### Which share of In replaced by Al gives InSe (C2/m) the wanted lattice parameter a

The target is a lattice parameter a of 4.002 Å for InSe (C2/m), within 0.010 Å, and the setting to find is the share of In replaced by Al. The runs used r2SCAN+D4 in the unnamed code. Runs are possible only at 0, 25, 50 and 75 %.

Run one, at 50 %: 3.878 Å.

The value lies below the target. To learn which way to go, a second run was made at 0 %, giving 4.104 Å.

From a straight line through the last two points, the target falls at about 23 %. At 25 %, the nearest setting, the result is 4.000 Å.

The result is within the tolerance. The search is finished after three runs.